## Pressure and the volume per atom of Ta2Si4C5 (R-3m): locating a target value

Find the pressure for which the volume per atom of Ta2Si4C5 (R-3m) equals 11.36 Å³, within 0.02 Å³. The calculations use rVV10 and run in the unnamed plane-wave code. Only the following settings can be computed: 0, 1.5, 3 and 4.5 GPa.

Start with 0 GPa. The calculation returns 11.56 Å³. The value so far is too high. We know that pressure lowers the volume per atom. So the next setting is 3 GPa, on the side this points to. It gives 11.36 Å³. The target of 11.36 Å³ is reached within the tolerance. The search ends after two runs.